Candidates from crystals of two elements with a required maximum zone-centre phonon frequency without LO shift

We look for a crystal among 10 crystals of two elements whose maximum zone-centre phonon frequency without LO shift is 993 cm⁻¹, to within 30 cm⁻¹. Each candidate is calculated in turn with PBE, using the unnamed code. Earlier calculations provide the mean nearest-neighbour distance for every candidate, as summarised below.

| candidate | structure | mean nearest-neighbour distance (Å) |
|---|---|---|
| TiO2 | C222_1 | 1.817 |
| CdS | P3m1 | 2.566 |
| PdPt | P4/mmm | 2.792 |
| LiC | Immm | 1.727 |
| TaC | P6_3mc | 2.088 |
| MgNi | CsCl type | 2.640 |
| TaC | rock salt | 2.238 |
| WO3 | ReO3 type | 1.913 |
| Ag2Se | antifluorite | 2.790 |
| TaRu3 | Cu3Au type | 2.756 |

Earlier results for crystals of two elements show that those with a larger mean nearest-neighbour distance mostly have a lower maximum zone-centre phonon frequency without LO shift. This guides the choice of the next candidate.

1. We start with Ag2Se, which gives 68 cm⁻¹.
2. To bring the value up, we go to a smaller mean nearest-neighbour distance. The candidate WO3, at 1.913 Å, gives 553 cm⁻¹.
3. This is too low, so a crystal with a smaller mean nearest-neighbour distance is next: LiC, whose mean nearest-neighbour distance is 1.727 Å. It gives 1883 cm⁻¹.
4. A straight line through the last two results places the target at a mean nearest-neighbour distance of about 1.851 Å. The closest remaining candidate is TiO2 (1.817 Å), which gives 980 cm⁻¹.

It matches the target of 993 cm⁻¹ within the tolerance, and the search stops after four runs.